The search covers 15 crystals that contain aluminium, with the goal of a Fermi velocity of 3.20 ×10⁵ m/s to within 0.30 ×10⁵ m/s. Candidates are calculated one by one with PBE+D3(BJ) as implemented in VASP. From earlier calculations, the mean nearest-neighbour distance is known for every candidate. The values are shown below.

```
candidate  structure  mean nearest-neighbour distance (Å)
AlAuPCl          R3m                               2.5006
AlCuAsI          R3m                               2.5031
AlAuO2          P3m1                               1.8953
AlPN2          P-6m2                               1.8142
Al3Au          Fm-3m                               2.7769
NaAlSeO         Pmm2                               2.1402
AlAgNF          P3m1                               1.9575
LiAlAuPb       F-43m                               2.9573
AlAuO2        P4/mmm                               2.0151
AlAuNCl          R3m                               2.0849
ZnAlCd          P4mm                               2.6761
Al2Cu         I4/mmm                               2.6094
AlAuBrN          R3m                               2.1267
AlTlAs2       P4/mmm                               2.7866
Al3Ag          P-3m1                               2.8138
```

Among crystals that contain aluminium, a larger mean nearest-neighbour distance has mostly gone with a higher Fermi velocity in earlier results, and the search makes use of this.

The first calculation is made for AlAuNCl and yields 2.07 ×10⁵ m/s. The result lies below the target, so the search turns to NaAlSeO, whose mean nearest-neighbour distance of 2.1402 Å is larger. Its calculated value is 5.27 ×10⁵ m/s. The result lies above the target, so the search turns to AlAuBrN, whose mean nearest-neighbour distance of 2.1267 Å is smaller. Its calculated value is 2.90 ×10⁵ m/s. This crystal meets the target of 3.20 ×10⁵ m/s within the tolerance, and the search ends after three runs.